# Finding the pressure that gives Li2CN2 (I4/mmm) a target lattice parameter a

The goal is a lattice parameter a of 3.4287 Å, within 0.0100 Å, for Li2CN2 (I4/mmm), and the setting we vary is the pressure. All runs use rSCAN in GPAW. The settings open to us are 0, 3, 6 and 9 GPa, and no runs are possible in between.

The search begins at 0 GPa, where the value is 3.6695 Å. Our current value is too high. Physics points the way here: pressure usually shortens the lattice parameters. Following that, we moved to 3 GPa and obtained 3.5729 Å. The change was in the right direction but not large enough, so the next run at 6 GPa goes further and gives 3.4923 Å. The linear estimate from the last two runs is about 8.4 GPa. The closest setting we can use is 9 GPa, which yields 3.4233 Å. This lies within the tolerance of the target, so the search ends here, after four runs.

Here is the full list of runs from this page, kept in the order we ran them.

| pressure (GPa) | a (Å) |
|---|---|
| 0 | 3.6695 |
| 3 | 3.5729 |
| 6 | 3.4923 |
| 9 | 3.4233 |